**Setting the strain normal to the plane of Li2S (antifluorite) by biaxial strain in the (111) plane**

Target: a strain normal to the plane of −0.5 % for Li2S (antifluorite), tolerance 0.1 %. Variable: biaxial strain in the (111) plane. Calculations: PBEsol in VASP. Only the settings -2.4, -1.2, +1.2 and +2.4 % can be run.

The search starts at −2.4 %, which gives 1.1 %.

Value so far: too high. Known behaviour: a crystal that is stretched in a plane usually gets thinner across it. Next setting: −1.2 %, result 0.5 %.

From a straight line through the two latest results, the target falls at roughly +0.8 %. The closest available setting is +1.2 %. It yields −0.5 %.

The target of −0.5 % is met within tolerance, and the search stops here.